Finding the pressure that gives Ga2CuAuO4 (P-6m2) the desired minimum direct gap

The search described below seeks the pressure at which Ga2CuAuO4 (P-6m2) has a minimum direct gap of 1.591 eV, within 0.010 eV, with every run done with LDA in GPAW 26.7.0. The geometries were taken from an earlier relaxation with PBEsol. Runs are available at 0, 3, 6 and 9 GPa and at no other settings, which means the setting in question can only be one of these.

A first calculation at 0 GPa yields 1.407 eV.

With the first run placed at an extreme setting and its result too low, the remaining choices all lay on one side of it. The search therefore continued with 6 GPa, and the result there was 1.596 eV.

That is close enough to 1.591 eV to fall within the tolerance, and no further runs were needed.